To find out at which pressure the Poisson's ratio of Sn (diamond) equals 0.352 within 0.004, a series of PBEsol runs was made in Quantum ESPRESSO. Runs exist for 0, 2, 4 and 6 GPa and for no other settings.

Starting at 4 GPa, we get 0.337. This is too low. A single run can't tell us which way to move, so the next run is at 0 GPa, giving 0.280. The direction was wrong. Going the other way, the next run at 6 GPa gives 0.354. That counts as a match for the target, and the search ends here after three runs. An interpolation between the runs puts the exact value of 0.352 at about 5.76 GPa.

The table below lists every run from the text above, from first to last.

```
pressure (GPa),Poisson's ratio
4,0.337
0,0.280
6,0.354
```